Which of 10 crystals that contain tungsten has a density of 6.11 g/cm³, within 0.20 g/cm³? To answer this, the candidates are calculated one at a time with GFN1-xTB in tblite.

The following table gives the mean atomic mass of every candidate. This property is known in advance.

```
candidate,mean atomic mass (u)
NbWMo2S8 (P-6m2),60.43
W2SeS3 (P-3m1),90.47
W3MoSe4S4 (Cm),90.97
VWMo2S8 (Pmm2),56.93
W2MoS9 (Cmmm),62.68
TaW2MoS8 (Pmm2),75.09
TaW7 (C2/m),183.48
AgW3S3 (P6_3/m),107.94
LiW6Se8 (R-3),116.12
WMoSe2S2 (P3m1),83.64
```

Earlier work on crystals that contain tungsten gives a rule. A higher mean atomic mass mostly means a higher density. The search follows this rule.

First, W3MoSe4S4 is calculated. The result is 8.40 g/cm³.

Since this is too high, TaW2MoS8 is chosen next. Its mean atomic mass, 75.09 u, is lower. It gives 7.34 g/cm³.

The value is too high. So the search moves to a lower mean atomic mass. The next candidate is W2MoS9 (62.68 u), which gives 3.78 g/cm³.

No crystal met the target. The search rule and the computed values together suggest a mean atomic mass of 62.68 u to 75.09 u. Every untried candidate lies outside this range. In total, three runs were made. The closest result was 7.34 g/cm³, obtained for TaW2MoS8.